**Finding the share of C replaced by Ge at which SiC (zinc blende) attains a chosen linear thermal expansion coefficient at 300 K**

This section concerns the share of C replaced by Ge needed for the linear thermal expansion coefficient at 300 K of SiC (zinc blende) to reach 3.7 ×10⁻⁶/K, within a tolerance of 0.1 ×10⁻⁶/K. I ran PBEsol calculations in VASP 6.6.1 at successive settings. Calculations can be carried out only at the following settings: 0, 25, 75 and 100 %.

My first run used 0 % and gave a value of 2.3 ×10⁻⁶/K. My first run, at an end of the range of settings, fell short of the target. With every remaining setting on one side of it, I continued with 75 % and obtained 3.7 ×10⁻⁶/K. This lies within the tolerance around the target of 3.7 ×10⁻⁶/K, so I ended the search after two runs.